### A worked example: the volume per atom of CdGa2Se4 (I-4) as a function of the pressure

Suppose we need the volume per atom of CdGa2Se4 (I-4) to be 27.2 Å³, to within 0.3 Å³. At which pressure does that happen? Calculations with PBE in the unnamed code can tell us. Keep in mind that runs can only be done at the following settings: 0, 0.9, 2.1, 4.5, 9 and 15 GPa.

At 9 GPa, the first run comes out at 22.5 Å³. So far the value is too low. Since pressure lowers the volume per atom, the next setting should lie on the side this points to, so we try 2.1 GPa. It gives 25.5 Å³. Next, we draw a straight line through the last two points. It meets the target near -1.81 GPa, so we run at 0 GPa, the closest setting, and get 27.0 Å³. Since this lies within the tolerance, no further runs are needed.